## Progress on adjusting pressure to bring the mean nearest-neighbour distance of ZrTi2Pb3O9 (Cmmm) to a target value

At which pressure does ZrTi2Pb3O9 (Cmmm) reach a mean nearest-neighbour distance of 2.069 Å, within 0.001 Å? We settle this with PBEsol calculations done in the unnamed code. The calculations can be done at 0, 2, 4, 6 and 8 GPa and at no other settings.

The first run, at 4 GPa, gives 2.078 Å.

Our current value was too high. Physics helps here: pressure usually brings the atoms closer together. That fixes the side of the next setting, 8 GPa, and the run there gave 2.069 Å.

This lies close enough to the target value of 2.069 Å, so no further runs are needed.